# A target formation energy among crystals of space group P-6m2 that contain silicon

Among 10 crystals of space group P-6m2 that contain silicon, we look for one with a formation energy of 0.47 eV/atom, to within 0.02 eV/atom. Candidates are calculated one after another with PBE in VASP. The following table lists the mean nearest-neighbour distance of each candidate, known from earlier calculations.

| candidate | mean nearest-neighbour distance (Å) |
|---|---|
| TaWSi2 | 2.57 |
| Ni2Ir2SiGe | 2.44 |
| AgSi3 | 2.76 |
| Nb6AlSiC4 | 2.30 |
| Ta6AlSiC4 | 2.30 |
| HfTa6SiC4 | 2.32 |
| V6AlSiC4 | 2.13 |
| PdPtRu2Si2 | 2.53 |
| MgAl2SiO6 | 1.80 |
| Ru4SiGe | 2.51 |

Earlier results for crystals of space group P-6m2 that contain silicon show that those with a larger mean nearest-neighbour distance mostly have a higher formation energy. This guides the choice of the next candidate.

For Nb6AlSiC4, the first candidate, the calculated formation energy is −0.61 eV/atom. The last result is too low, so the next candidate has a larger mean nearest-neighbour distance: AgSi3, with 2.76 Å. It gives 0.47 eV/atom. This is the crystal that was looked for. The search took two runs.